## Crystals that contain aluminium with a specified band gap

Which of the 13 crystals that contain aluminium has a band gap of 1.261 eV, to within 0.100 eV? Calculations with PBEsol in GPAW 26.7.0 answer this, taking one candidate at a time.

Known mean nearest-neighbour distance of the candidates (earlier calculations):

```
candidate    structure  mean nearest-neighbour distance (Å)
Zr10AlCd6Sn      P-31m                               2.8762
Al2In2AsP3          Pm                               2.4327
AlGa4As5           I-4                               2.4617
LaYAl2O6         I-42m                               1.9968
TaAl10Fe          P312                               2.6984
ScZn2Al3O8        R-3m                               1.9428
AlCoCu2         P4/mmm                               2.4724
AlInSe3            R-3                               2.5646
SrLiAl3P4        P-43m                               2.4137
AlCuMo2S8           P2                               2.3169
Al2AsN              Cm                               2.0473
AlCu              Pmmn                               2.5077
LiLu4AlSe8       F-43m                               2.5429
```

The choice is guided by earlier results for crystals that contain aluminium, in which a larger mean nearest-neighbour distance was mostly accompanied by a smaller band gap.

1. Calculation begins with Al2In2AsP3, which gives 0.951 eV.
2. The value is below the target, which calls for a smaller mean nearest-neighbour distance. AlCuMo2S8, at 2.3169 Å, gives 0.000 eV.
3. The result for AlCuMo2S8 does not follow the rule of thumb and moves away from the target. The mean nearest-neighbour distance alone does not govern the outcome. The search continues. Since the value lies below the target, Al2AsN is chosen for its smaller mean nearest-neighbour distance of 2.0473 Å. It yields 1.292 eV.

This crystal is the one sought, and the search ends after three runs.